### Finding the biaxial strain in the (001) plane that gives InP (zinc blende) a target maximum zone-centre phonon frequency without LO shift

For InP (zinc blende), we look for the biaxial strain in the (001) plane that gives a maximum zone-centre phonon frequency without LO shift of 299.2 cm⁻¹ within 0.4 cm⁻¹, using PBEsol calculations in VASP 6.6.1. The setup permits runs at -0.75, 0, +0.75 and +1.5 %. No intermediate or further settings enter the calculation.

At 0 %, the first calculation yields 295.5 cm⁻¹. We are below the target and do not yet know the direction, so we probe +1.5 %. The result is 291.4 cm⁻¹.

A straight line through the last two runs reaches the target at about -1.35 %. The nearest available setting is -0.75 %, and it gives 299.5 cm⁻¹. The value falls within the tolerance. We stop the search.